I searched 10 crystals of two elements for a mean nearest-neighbour distance of 1.732 Å, with a tolerance of 0.030 Å, calculating one candidate at a time with r2SCAN in VASP. The mean atomic mass is already known for every candidate, as listed below.

\begin{tabular}{lrr}
\hline
candidate & structure & mean atomic mass (u) \\
\hline
Si5Ge & P-6m2 & 35.51 \\
Sc5Sn3 & P6\_3/mcm & 72.61 \\
FeCo & WC type & 57.39 \\
BaN2 & I4/mmm & 55.11 \\
CoRh & CsCl type & 80.92 \\
FeNi & P4/mmm & 57.27 \\
TaP & P-62m & 105.96 \\
SrTe & rock salt & 107.61 \\
Sr3Sb4 & Fdd2 & 107.13 \\
PbBr2 & rutile & 122.34 \\
\hline
\end{tabular}

Among crystals of two elements, a higher mean atomic mass has mostly gone with a larger mean nearest-neighbour distance in earlier results. I relied on that when picking candidates.

1. The first run, on SrTe, gives 3.356 Å.
2. With the value too high, the next candidate is BaN2, with a lower mean atomic mass (55.11 u). It yields 1.721 Å.

This crystal is the one I was searching for.